At what biaxial strain in the (001) plane is the maximum zone-centre phonon frequency without LO shift of TaAgO3 (cubic perovskite) equal to 742 cm⁻¹, within 7 cm⁻¹? LDA calculations in SIESTA 5.4.2 give the answer. The available settings are -3, -2, -1 and 0 %, and no others can be run.

The first run, at 0 %, gives 598 cm⁻¹. Starting at the extreme setting left a value that is too low. Every remaining setting lies on one side. The next run uses −2 % and gives 694 cm⁻¹. A straight line through the last two runs reaches the target at about −3.0 %. The nearest available setting is −3 %, which gives 739 cm⁻¹. This meets the target of 742 cm⁻¹ within the tolerance, and the search ends after three runs.